A screen of crystals that contain oxygen for a chosen density

Among 12 crystals that contain oxygen, we look for a density of 8.239 g/cm³. A deviation of up to 0.200 g/cm³ is accepted. Candidates are calculated one by one with PBEsol, using ABINIT.

We already have the mean atomic mass for all candidates. They are listed here.

| candidate | structure | mean atomic mass (u) |
|---|---|---|
| BiO | zinc blende | 112.49 |
| CuO | C2/c | 39.77 |
| CdO2 | CdI2 type | 48.14 |
| FeO | rock salt | 35.92 |
| SnO2 | I4_1/amd | 50.24 |
| Al2O3 | P-3m1 | 20.39 |
| SnO | Pmn2_1 | 67.35 |
| SiO2 | P3_121 | 20.03 |
| BiBrO | P4/nmm | 101.63 |
| Nb2O5 | C2 | 37.97 |
| MnO | rock salt | 35.47 |
| BaTiO3 | P4mm | 46.64 |

We use a trend from earlier results. In crystals that contain oxygen, the density is mostly higher when the mean atomic mass is higher.

For CdO2, the first candidate, the density is 6.855 g/cm³.

Since the result is too low, we choose a crystal with a higher mean atomic mass. This is SnO, at 67.35 u. Its result is 6.159 g/cm³.

For SnO, the value moved the wrong way. The mean atomic mass alone does not decide the result. We continue. Since the result is too low, we choose a crystal with a higher mean atomic mass. This is BiBrO, at 101.63 u. Its result is 8.175 g/cm³.

So this is the crystal we were looking for.